Which pressure gives Cu (fcc) a mean nearest-neighbour distance of 2.496 Å, within 0.003 Å? This is determined with PET-OMAD-S in UPET. Runs are possible only at the following settings: 0, 3, 6, 9 and 12 GPa.

A first run at 0 GPa yields 2.520 Å. The value so far is too high. Since pressure usually brings the atoms closer together, the next run uses 6 GPa, which gives 2.490 Å. Between 0 GPa and 6 GPa the target is crossed. The run at 3 GPa gives 2.504 Å. No setting meets the tolerance. The target of 2.496 Å lies between the results for the neighbouring settings 3 GPa and 6 GPa, but neither is close enough. The closer is 6 GPa, with 2.490 Å. A straight line between the two reaches the target at about 4.7 GPa.